Goal: a lattice parameter a of 7.4537 Å for WMoO6 (Imma), within 0.0030 Å, by adjusting the pressure. All runs use r2SCAN in VASP. The workflow only runs at a fixed set of settings, so I can choose among 0, 2, 4 and 6 GPa and no other values.

The run at 0 GPa comes first and gives 7.4865 Å.

So far the result has been too high. Pressure usually shortens the lattice parameters, which is why I chose 4 GPa for the next run. The result was 7.4523 Å. With that, the target is met and no further runs are needed.